The aim is to determine the biaxial strain in the (0001) plane at which the strain normal to the plane of Na2MgSn (P6_3/mmc) reaches 0.4 % to within 0.1 %. The question is addressed through calculations with PET-OMat-S in UPET. Runs were possible at -3, -1.5, +1.5 and +3 % only, and the discussion below is confined to these settings.

At +1.5 %, the initial calculation yields a value of -0.4 %. At -3 %, the calculation gives 0.9 %. This setting was selected because the preceding value was too low and because a crystal that is stretched in a plane usually gets thinner across it.

Drawing a straight line through the two most recent results, the target would be met at approximately -1.3 %. The calculation is therefore made at -1.5 %, the nearest available setting, and gives 0.4 %. The result agrees with the target of 0.4 % to within the tolerance, so no further runs are required.